The volume per atom of WSe2 (2H-MoS2 type) should come to 18.1 Å³, within 0.2 Å³. Calculations in the unnamed code with PBE+D3(BJ) show at which pressure this happens. Runs are possible only at 0, 1.5, 5 and 10 GPa.

At 0 GPa, the first result is 19.8 Å³. With the value too high, the search turns to 1.5 GPa, because pressure lowers the volume per atom. The run gives 19.3 Å³. A straight line through the last two results puts the target at roughly 5.1 GPa. At 5 GPa, the nearest setting available, the value is 18.5 Å³. The last step helped but did not go far enough. We push on to 10 GPa, which gives 17.6 Å³. The search ends without a match. The target of 18.1 Å³ lies between the results for 5 GPa and 10 GPa, two neighbouring settings, yet both miss by more than the tolerance. 5 GPa comes closest and gives 18.5 Å³. Linear interpolation puts the target at about 7.2 GPa.